For Y2AgGe2 (P4/mbm), the biaxial strain in the (100) plane was sought at which the density equals 6.55 g/cm³ to within 0.01 g/cm³, using GPAW with PBE. No settings other than -1, 0, +1 and +2 % are accessible in the calculations.

The search was started at +1 %, where a value of 6.47 g/cm³ was obtained.

Because stretching a crystal usually lowers its density, a result that is too low indicates on which side the next setting lies. -1 % was therefore run, giving 6.62 g/cm³.

From a straight line through the last two points, the target is expected at approximately -0.1 %, so the nearest available setting, 0 %, was used next, giving 6.55 g/cm³.

This is within the tolerance of the target, and the search was ended after three runs.

The sequence of runs is reproduced in the table that follows.

\begin{tabular}{lr}
\hline
strain (\%) & density (g/cm³) \\
\hline
1 & 6.47 \\
-1 & 6.62 \\
0 & 6.55 \\
\hline
\end{tabular}